I searched for the strain along [001] under uniaxial stress that gave Pb4Se3S (P4/mmm) a density of 8.06 g/cm³ within 0.01 g/cm³, calculating each setting with PET-OMat-S in UPET 0.3.1. Only the settings -4.5, -3, -1.5 and 0 % were available for runs, so I could not check anything in between.

The first run, at 0 %, gave 7.77 g/cm³. Since stretching a crystal usually lowers its density and the current value was too low, the next run went to -3 %. That run gave 7.96 g/cm³.

A straight line through the last two runs reached the target at about -4.6 %. The nearest available setting was -4.5 %, which gave 8.06 g/cm³. Since that was close enough to 8.06 g/cm³, no further runs were needed.

The runs described above, in the order they were made, were as follows:

```
strain (%)  density (g/cm³)
0                      7.77
-3                     7.96
-4.5                   8.06
```